The question here is which pressure brings the minimum direct gap of Sc2AlInO6 (R3) to 3.740 eV, within 0.010 eV. We answer it with WC calculations in SIESTA 5.4.2. Results can be obtained for 0, 2, 4 and 6 GPa and nothing in between.

To begin with, a run at 0 GPa gives 3.662 eV. The opening run sat at one end of the range of settings, and its value was too low. With only one direction left to explore, we move to 2 GPa, which produces 3.743 eV. With this result inside the tolerance, the search is complete after two runs.